Screening crystals of space group P4/mmm that contain copper by Young's modulus

Among 12 crystals of space group P4/mmm that contain copper, which one reaches a Young's modulus of 199.4 GPa, within 7.0 GPa? Calculations with HSE06 in the unnamed code go through them one at a time.

Earlier calculations already give the formation energy of each candidate:

```
candidate,formation energy (eV/atom)
La2CuAg,-0.21
AlCu2W,0.10
La2CdCu,-0.25
Y3Zn2Cu,-0.34
AlCu2Mo,0.03
La2CuAu,-0.48
NbCu6Mo,0.30
NbAlCu2,-0.11
TiAl5Cu,-0.23
La2CuPd,-0.51
TaAlCu2,-0.09
TiAlCu2,-0.21
```

Previous results for crystals of space group P4/mmm that contain copper point to a simple pattern. Where the formation energy is higher, the Young's modulus is mostly higher as well, and the search follows that.

Candidate one is NbAlCu2, and it gives 179.8 GPa. Since the value falls short, we turn to TaAlCu2, with a higher formation energy of −0.09 eV/atom. The result is 199.3 GPa. That is a match, which ends the search after two runs.